At which thickness of a film with (100) faces does the mean nearest-neighbour distance of IrRu3 (Imm2) reach 2.462 Å, within 0.006 Å? Calculations with PBEsol in Quantum ESPRESSO 7.5 answer this. Runs can only be done at 4.1, 5.4, 6.8 and 8.1 Å. Nothing in between is available.

A first run at 6.8 Å gives a value of 2.565 Å.

Too high so far, and one run alone gives no direction. At 4.1 Å, the second run yields 2.461 Å. The target of 2.462 Å is met within the tolerance, and the search finishes after two runs.